Matching a target minimum optical phonon frequency within crystals of space group I4_1/amd

The question here is which of 10 crystals of space group I4_1/amd has a minimum optical phonon frequency of 63 cm⁻¹, within 5 cm⁻¹. We calculate the minimum optical phonon frequency for one candidate at a time with PBEsol in VASP. Here is the bulk modulus of each candidate, taken from earlier calculations.

```json
[
  {"candidate": "CrB", "bulk modulus (GPa)": 322.47},
  {"candidate": "LuVO4", "bulk modulus (GPa)": 147.08},
  {"candidate": "GeO2", "bulk modulus (GPa)": 182.36},
  {"candidate": "SnO2", "bulk modulus (GPa)": 152.19},
  {"candidate": "LiTiO2", "bulk modulus (GPa)": 186.10},
  {"candidate": "Ge2Sn", "bulk modulus (GPa)": 55.93},
  {"candidate": "WB", "bulk modulus (GPa)": 362.25},
  {"candidate": "SnSiO4", "bulk modulus (GPa)": 206.51},
  {"candidate": "CaMoO4", "bulk modulus (GPa)": 77.84},
  {"candidate": "MoB", "bulk modulus (GPa)": 329.01}
]
```

Earlier results for crystals of space group I4_1/amd show that those with a higher bulk modulus mostly have a higher minimum optical phonon frequency. We use that to pick the next candidate. We start with SnSiO4, which gives 128 cm⁻¹. Too high, so the next candidate should have a lower bulk modulus. We take CaMoO4 (77.84 GPa) and get 70 cm⁻¹. A linear estimate based on the last two results lands at a bulk modulus of about 62.31 GPa. The nearest remaining candidate, Ge2Sn (55.93 GPa), gives 49 cm⁻¹. We stopped here without a match. Going by the results so far and the rule we searched with, the crystal we want should have a bulk modulus between 55.93 GPa and 77.84 GPa, but none of the untried candidates falls in that range. The closest we got was CaMoO4, at 70 cm⁻¹.